It is to be determined which of 12 films with (010) faces reaches a net spin moment per atom of 0.47 μB, with a tolerance of 0.06 μB. The calculations are run one candidate at a time in Quantum ESPRESSO, with PBEsol.

From earlier calculations, the following values of mean nearest-neighbour distance are available for the candidates:

```
candidate	crystal structure	film	mean nearest-neighbour distance (Å)
Na2MnCl4(010)	Pbam	11.7 Å	2.545
NaCoF4(010)	Cmmm	14.2 Å	1.957
FeCo2Ru(010)	–	8 Å, Ru at the surface	2.400
TaCrO4(010)	Cmmm	6.6 Å	1.917
FeCo(010)	Cmmm	15.9 Å	2.398
Mn2AsP(010)	Pmc2_1	11.8 Å	2.269
FeCoB2(010)	Pmc2_1	3.9 Å	1.859
CrPbO4(010)	Cmmm	13.4 Å	1.948
AlFeCo2(010)	–	8 Å, Al at the surface	2.379
MgCoF4(010)	Cmmm	6.6 Å	1.948
Hf2V2SeO7(010)	–	13 Å, Se at the surface	1.993
Fe2Co2NiPt(010)	Amm2	5.5 Å	2.468
```

Previous calculations on films with (010) faces mostly show a larger net spin moment per atom for those with a larger mean nearest-neighbour distance. The search was guided accordingly.

1. A first calculation for FeCo(010) yields 2.21 μB.
2. The value lies above the target, and a candidate with a smaller mean nearest-neighbour distance is taken: TaCrO4(010) (1.917 Å), which gives 0.50 μB.

Since the result lies within the tolerance of the target, the search among the crystals is ended here, after two runs.